**Screening crystals of space group P4/mmm for a target density**

This search looked for a crystal among 15 crystals of space group P4/mmm whose density was 4.33 g/cm³ to within 0.30 g/cm³. Each candidate was calculated separately with PET-OMAD-S in UPET 0.3.1. Values of mean atomic mass, available in advance for all candidates, are listed here.

```json
[
  {"candidate": "SbSe3", "mean atomic mass (u)": 89.7},
  {"candidate": "Y2ScAlO6", "mean atomic mass (u)": 34.6},
  {"candidate": "YScAl2N4", "mean atomic mass (u)": 30.5},
  {"candidate": "Pb6TeSe2S3", "mean atomic mass (u)": 135.4},
  {"candidate": "BaSrBi6", "mean atomic mass (u)": 184.9},
  {"candidate": "MgPbS2", "mean atomic mass (u)": 73.9},
  {"candidate": "In2TeS", "mean atomic mass (u)": 97.3},
  {"candidate": "CaTi2SnS6", "mean atomic mass (u)": 44.7},
  {"candidate": "Sc2ZnGa", "mean atomic mass (u)": 56.3},
  {"candidate": "Co2IrSi3", "mean atomic mass (u)": 65.7},
  {"candidate": "TaNb2Ru3", "mean atomic mass (u)": 111.7},
  {"candidate": "Cs2InTlCl6", "mean atomic mass (u)": 79.8},
  {"candidate": "BaMgS2", "mean atomic mass (u)": 56.4},
  {"candidate": "V2CN", "mean atomic mass (u)": 32.0},
  {"candidate": "GaPt6Sb", "mean atomic mass (u)": 170.2}
]
```

Among crystals of space group P4/mmm, a higher mean atomic mass had mostly gone with a higher density in earlier results, and the choice was guided by this.

The first calculation, for V2CN, gave 6.19 g/cm³. To bring the value down toward the target, YScAl2N4 was taken next for its lower mean atomic mass of 30.5 u. The result was 4.63 g/cm³. This crystal was within the tolerance of the target, and the search ended after two runs.